The target is a pressure of -20.6 GPa (within 1.0 GPa) for C (graphite). Calculations with PBEsol in the unnamed plane-wave code locate the required isotropic strain. The accessible settings are limited to -5.18, -4.53, -0.63, +0.59, +1.2, +2.2, +2.63 and +3.14 %.

Initially, at -4.53 %, the value is 53.4 GPa. At this stage the result is too high. It is known that compressing the lattice raises the pressure. The search therefore moves to +0.59 %, which yields -5.2 GPa. Following a straight line through the latest pair of runs points to roughly +1.94 %. The calculation at +2.2 % returns -17.4 GPa. Linear estimation from the last two points suggests about +2.62 %, so +2.63 % is run next, yielding -20.3 GPa. Since this matches the target of -20.6 GPa within the tolerance, no further runs are needed.

In order of execution, the calculations discussed above are as follows.

```
strain (%),pressure (GPa)
-4.53,53.4
0.59,-5.2
2.2,-17.4
2.63,-20.3
```